**Search among crystals that contain niobium for a given minimum direct gap**

With GLLB-SC in GPAW, 9 crystals that contain niobium are calculated one at a time until a minimum direct gap within 0.080 eV of 4.183 eV is found. Before these calculations, all structures were relaxed with PBEsol. The candidates with their known mean atomic mass are as follows.

```
candidate	mean atomic mass (u)
TaNbSb2O10 (Pm)	48.4
Cs2NbCuSe4 (Fddd)	92.3
NbInTe2O2 (P2_1)	82.5
SrLi2Nb2O7 (I4/mmm)	33.3
NaNbO3 (Pnma)	32.8
NaNbO3 (P4/mbm)	32.8
K2NbSbO6 (P4/mmm)	38.9
Nb2O5 (Pmmn)	38.0
YNbO4 (P2_1)	41.0
```

For crystals that contain niobium, previous results show that the minimum direct gap is mostly smaller where the mean atomic mass is higher. The next candidate is chosen with this in mind.

First to be calculated is K2NbSbO6, with 3.116 eV.

Since the value lies below the target, NaNbO3 (Pnma) is chosen for its lower mean atomic mass of 32.8 u. Its result is 4.286 eV.

Estimate (straight line through the last two results): mean atomic mass about 33.3 u. Nearest remaining: SrLi2Nb2O7 (33.3 u). Result: 4.161 eV.

The crystal sought has thus been found, and the search is complete.